Of 11 crystals that contain oxygen, one is sought whose band gap comes to 1.31 eV, within 0.10 eV. Each candidate is calculated in turn with WC in SIESTA.

Earlier calculations give the formation energy of each candidate:

| candidate | structure | formation energy (eV/atom) |
|---|---|---|
| BaSr2Zr3O9 | Cmmm | -3.56 |
| GeO2 | P4_12_12 | -1.57 |
| AlGaIn2O6 | P-6m2 | -2.09 |
| HfZn2SnO6 | R3 | -2.16 |
| LaAgO2 | P6_3/mmc | -2.30 |
| Mg2ZnCuO4 | R3m | -1.91 |
| SnPb2O6 | C2/m | -1.12 |
| Ba4TiSnO8 | C2/m | -2.97 |
| MgZnSn2O4 | Cmmm | -1.34 |
| MgO | rock salt | -2.88 |
| HfTi3O8 | Cmmm | -3.39 |

For crystals that contain oxygen, earlier results link a higher formation energy to a smaller band gap in most cases. The choice of the next candidate follows this trend.

1. The first candidate is SnPb2O6, with a band gap of 0.00 eV.
2. To raise the result, a crystal with a lower formation energy is taken: Mg2ZnCuO4 (-1.91 eV/atom). Its result is 0.00 eV.
3. Too low, so the search moves to a lower formation energy. The choice is MgO, with -2.88 eV/atom, which gives 4.43 eV.
4. A straight line through the last two results puts the target at a formation energy of about -2.20 eV/atom. Of the crystals left, HfZn2SnO6 comes nearest (-2.16 eV/atom) and gives 2.55 eV.
5. To lower the result, a crystal with a higher formation energy is taken: AlGaIn2O6 (-2.09 eV/atom). Its result is 1.64 eV.

No untried candidate has a formation energy between -2.09 eV/atom and -1.91 eV/atom, the range in which the results and the search rule place the wanted crystal. The search therefore stops without a find. Of the crystals computed, AlGaIn2O6 came closest, at 1.64 eV.